Selecting from crystals that contain platinum by maximum zone-centre phonon frequency without LO shift

Which of 9 crystals that contain platinum has a maximum zone-centre phonon frequency without LO shift of 318 cm⁻¹, within 5 cm⁻¹? The maximum zone-centre phonon frequency without LO shift is calculated with PBE in VASP, one candidate at a time. Already available for each candidate is its mean atomic mass, as follows.

| candidate | mean atomic mass (u) |
|---|---|
| MnGaFePt (F-43m) | 93.90 |
| TiPtSi2 (P4/mmm) | 74.78 |
| ScPtSb (half-Heusler) | 120.60 |
| MnCoPdPt (P4mm) | 103.84 |
| K2PtCl4 (P4/mmm) | 59.30 |
| Zr2NiPtSn2 (R3m) | 112.27 |
| Y2Pt2SbP (R3m) | 120.12 |
| PdPt (P4/mmm) | 150.75 |
| ZnPt (P4/mmm) | 130.23 |

Within crystals that contain platinum, mean atomic mass and maximum zone-centre phonon frequency without LO shift mostly move in opposite directions in earlier results, with a higher mean atomic mass giving a lower maximum zone-centre phonon frequency without LO shift. This guides which candidate comes next.

First up is Y2Pt2SbP, with a result of 211 cm⁻¹. The value falls short, so the next candidate has a lower mean atomic mass: K2PtCl4 (59.30 u), giving 317 cm⁻¹. This crystal is the one that was looked for, so the search ends here.